The lattice parameter c of Ba4BiSb (I4mm) should come to 18.1818 Å, within 0.0600 Å. The share of Ba replaced by Sr that achieves this is sought with LDA in SIESTA. Runs are possible only at 0, 25, 50, 75 and 100 %.

A first calculation at 75 % returns 17.8936 Å. That is too low. One run cannot show which way to go, so a second one follows at 25 %. It gives 18.4360 Å. The last two results, joined by a straight line, point to about 48 %. At 50 %, the closest setting, the value is 18.1587 Å. Close enough to 18.1818 Å. The search stops after three runs.